### A band gap to order: choosing from crystals of space group I-4

Which of 13 crystals of space group I-4 has a band gap of 1.7 eV, within 0.1 eV? I calculated the band gap with SCAN in VASP, one candidate at a time. Earlier calculations already give the volume per atom of each candidate, and I have collected them in the table below.

| candidate | volume per atom (Å³) |
|---|---|
| Y2AlGaN4 | 12.98 |
| AlPSe4 | 26.50 |
| GaInHgTe4 | 33.38 |
| ZrHf2TiO8 | 10.81 |
| NaGa2AgTe4 | 32.03 |
| Sc2AlGaN4 | 12.59 |
| AlPS4 | 22.52 |
| Ga2CdS4 | 22.68 |
| BaSrZrSnO6 | 14.03 |
| Sc2CdS4 | 26.50 |
| YScGa2N4 | 13.65 |
| ZrHfTiGeO8 | 10.50 |
| MgCdGe2As4 | 24.85 |

Among crystals of space group I-4, earlier results suggest that a larger volume per atom mostly goes with a smaller band gap. That gave me a way to choose.

The search opens with AlPS4, whose band gap turns out to be 2.8 eV. Since the value is too high, I chose NaGa2AgTe4, with a volume per atom of 32.03 Å³, which is larger. The result is 1.0 eV. Since the value is too low, I chose AlPSe4, with a volume per atom of 26.50 Å³, which is smaller. The result is 1.7 eV. That meets the target of 1.7 eV, so this crystal is the one.